The question here is which biaxial strain in the (001) plane gives CoPtIrRuSi8 (Pmm2) a mean nearest-neighbour distance of 2.392 Å, within 0.001 Å. It is answered by a series of PBE calculations in the unnamed code. Calculations are available only at the settings -2.4, -1.2, 0, +1.2 and +2.4 %.

The first run, at 0 %, gives 2.380 Å. The value so far is too low. Since stretching a crystal usually moves its atoms apart, the next run used +2.4 %, which gave 2.392 Å. Since this value is within the tolerance of the target value, no further runs are needed.